The minimum direct gap is to be 2.43 eV, within 0.10 eV, for one of 10 crystals that contain sulfur. Candidates are calculated singly with r2SCAN, using VASP.

Known values of mean atomic mass for the candidates:

| candidate | structure | mean atomic mass (u) |
|---|---|---|
| MgCd4Te4S | Cm | 101.6 |
| ZnGa2S4 | I-42m | 47.6 |
| MgZnHgS3 | P3m1 | 64.4 |
| Cd2SeS | Pmn2_1 | 84.0 |
| MgS | P4_2/mnm | 28.2 |
| Be2SeS | I-42d | 32.3 |
| CsLi3S2 | P-3m1 | 36.3 |
| CuAgHgSiS4 | I-4 | 66.0 |
| Be2Hg2SeS3 | P3m1 | 74.3 |
| ZnCdSeS | Pmm2 | 72.2 |

We are guided by earlier results for crystals that contain sulfur: where the mean atomic mass is higher, the minimum direct gap is mostly smaller. Starting with ZnCdSeS, the calculated minimum direct gap is 1.46 eV. The result is too low, so a crystal with a lower mean atomic mass comes next: ZnGa2S4, with a mean atomic mass of 47.6 u. It gives 2.50 eV. This is the crystal we were looking for, so the search ends here.